At which pressure does the volume per atom of In2SeS (P6_3mc) reach 25.7 Å³, within 0.2 Å³? Calculations with PBE+D3(BJ) in VASP answer this. Calculations are available only at the following settings: 0, 1, 2 and 4 GPa.

At 0 GPa, the result is 27.9 Å³. So far the result is too high. It is known that pressure lowers the volume per atom. The search therefore continues with 2 GPa and obtains 26.3 Å³.

The last step went the right way but not far enough, so 4 GPa comes next. It gives 25.2 Å³. No setting meets the tolerance. The target of 25.7 Å³ lies between the results for the neighbouring settings 2 GPa and 4 GPa, but neither is close enough. The nearer one is 4 GPa, with 25.2 Å³. A straight line between the two results reaches the target at about 3.1 GPa.